This workflow looks for the share of Mo replaced by Cr that brings the mean nearest-neighbour distance of TiMoN2 (P-6) to 2.0231 Å, with a tolerance of 0.0020 Å. The calculations use PET-OMat-S in UPET 0.3.1. Runs are available only at the following settings: 0, 33.3, 66.7 and 100 %.

The first run, at 100 %, gives 1.9843 Å. With the first run at the edge of the available settings already too low, the search can only continue in one direction. It proceeds to 33.3 %, where the result is 2.0134 Å.

The last two results define a straight line that reaches the target at about 11 %. Since the closest setting available is 0 %, the next run uses it and gives 2.0221 Å. That is close enough to the target of 2.0231 Å, and the search stops after three runs.